# A target Young's modulus among crystals that contain nitrogen

We search 11 crystals that contain nitrogen for a Young's modulus of 145.03 GPa within 6.00 GPa, calculating each candidate separately with SevenNet-0 in SevenNet 0.13.0. The table below shows the mean nearest-neighbour distance of each candidate, as found in earlier calculations.

```
candidate,mean nearest-neighbour distance (Å)
Zr3Nb2N5 (R-3m),2.256
Zr4NbN5 (Immm),2.274
CsKBrNO8 (I-4m2),1.762
TiSiN2O (Cc),1.718
Sc3TiN4 (Pm-3m),2.224
Ti2Mo2CN (Imm2),2.085
TiTa2N3 (Amm2),2.206
HfNF (Pmn2_1),2.118
HfTiCrN3 (Imm2),2.087
AlGa3InN5 (Imm2),1.977
Hf3Ta2WN6 (P-6),2.146
```

This trend holds for crystals that contain nitrogen in earlier results: as the mean nearest-neighbour distance gets larger, the Young's modulus mostly gets higher. It guides which candidate comes next.

For Zr3Nb2N5, the first candidate, the calculation yields 230.43 GPa. To bring the value down, the next candidate is HfTiCrN3, with a smaller mean nearest-neighbour distance of 2.087 Å. It gives 228.56 GPa. The result exceeds the target. We pick AlGa3InN5, with a smaller mean nearest-neighbour distance of 1.977 Å, and obtain 208.97 GPa. Since the value is too high, we move to a smaller mean nearest-neighbour distance and calculate CsKBrNO8 (1.762 Å), which yields 16.76 GPa. The search ends without a match. The results so far and the rule that guides the search indicate that the wanted crystal should have a mean nearest-neighbour distance between 1.762 Å and 1.977 Å, but no untried candidate falls in that range. The closest result is that of AlGa3InN5, at 208.97 GPa.